Calculations with PBE in GPAW were run on one candidate at a time to find which of 8 crystals that contain hafnium had a density of states near the Fermi level of 1.3 states/eV per atom, within 0.1 states/eV per atom.

Values of mean nearest-neighbour distance for each candidate, taken from earlier calculations, were as follows.

```
candidate           mean nearest-neighbour distance (Å)
HfTi2MoC4 (P2/m)                                   2.19
BaSrHfNbO6 (F-43m)                                 2.22
HfTiC2 (P4/mmm)                                    2.25
ZrHfAlN3 (P3m1)                                    2.16
Hf3AlN (Cmcm)                                      2.38
Hf2TaNiSi4 (Pm)                                    2.48
HfV (WC type)                                      2.87
Hf2TiC3 (P-3m1)                                    2.27
```

Candidates were picked using a trend seen in earlier results for crystals that contain hafnium, where those with a larger mean nearest-neighbour distance mostly showed a higher density of states near the Fermi level.

For the first candidate, BaSrHfNbO6, the calculated density of states near the Fermi level was 0.2 states/eV per atom.

Being too low, the value called for a crystal with a larger mean nearest-neighbour distance. HfV, at 2.87 Å, was chosen and gave 1.4 states/eV per atom.

Its result lay close enough to the target of 1.3 states/eV per atom, so this was the crystal that was looked for.